We looked for a formation energy of −0.53 eV/atom, within 0.09 eV/atom, among 11 crystals that contain iron. One candidate at a time was calculated with r2SCAN in VASP. The table below lists the mean nearest-neighbour distance of each candidate, taken from earlier calculations.

```
candidate   structure  mean nearest-neighbour distance (Å)
Zn2FeSi       Heusler                                 2.60
FeNi4Pd2Pt       P4mm                                 2.52
Tl3Fe        P4_2/mnm                                 2.75
Ba2FePbO6       Fm-3m                                 2.15
TiFe2O4        spinel                                 1.92
BaFe2As2       I4/mmm                                 2.52
Fe2CoGe         F-43m                                 2.47
MnFeP           P-62m                                 2.33
TaFe3           Fm-3m                                 2.56
LaFeCo           Imma                                 2.72
GaFeCo2       Heusler                                 2.45
```

Among crystals that contain iron, a larger mean nearest-neighbour distance mostly goes with a higher formation energy, according to earlier results. We use this to guide the search. The first candidate was LaFeCo, with a formation energy of 0.11 eV/atom. With the result above the target, we turned to TaFe3, whose mean nearest-neighbour distance of 2.56 Å is smaller. It yielded −0.01 eV/atom. The value was too high. The next candidate, GaFeCo2, has a smaller mean nearest-neighbour distance of 2.45 Å, and it gave −0.28 eV/atom. A linear estimate based on the last two results points to a mean nearest-neighbour distance of about 2.35 Å. The next candidate was therefore MnFeP, at 2.33 Å, which gave −0.55 eV/atom. It is therefore the crystal that was looked for. The search required four runs.